## LiNbO2 (P6_3/mmc): the biaxial strain in the (0001) plane for a given mean nearest-neighbour distance

Wanted is the biaxial strain in the (0001) plane at which the mean nearest-neighbour distance of LiNbO2 (P6_3/mmc) comes to 2.127 Å, give or take 0.002 Å. The answer comes from calculations with PET-MAD-S 1.6 in UPET 0.3.1. Runs are possible only at -1.5, -0.75, 0, +0.75 and +1.5 %.

The search begins at +1.5 %, which gives 2.137 Å.
So far the value is too high. It is known that stretching a crystal usually moves its atoms apart. This points to +0.75 % as the next setting. The result is 2.128 Å.
This meets the target of 2.127 Å. The search took two runs.